### Which biaxial strain in the (100) plane puts the minimum direct gap of SiO2 (Ama2) where we want it

The question is at which biaxial strain in the (100) plane the minimum direct gap of SiO2 (Ama2) reaches 5.726 eV, within 0.007 eV. I answered it with PBEsol calculations in VASP. For this one, runs can be done at -2, -1, 0, +1 and +2 % and nowhere in between.

I started at 0 %, which gives 5.668 eV. This falls short of the target. To find out which way to move, the next run is at +1 %, and it comes out at 5.631 eV. Drawing a straight line through the last two points puts the target near -1.6 %. The closest setting I can use is -2 %, and it gives 5.728 eV. That meets the target within the tolerance, and the search ends here.

For reference, here are all the runs described above, in the order they were made:

<table>
<tr><th>strain (%)</th><th>minimum direct gap (eV)</th></tr>
<tr><td>0</td><td>5.668</td></tr>
<tr><td>1</td><td>5.631</td></tr>
<tr><td>-2</td><td>5.728</td></tr>
</table>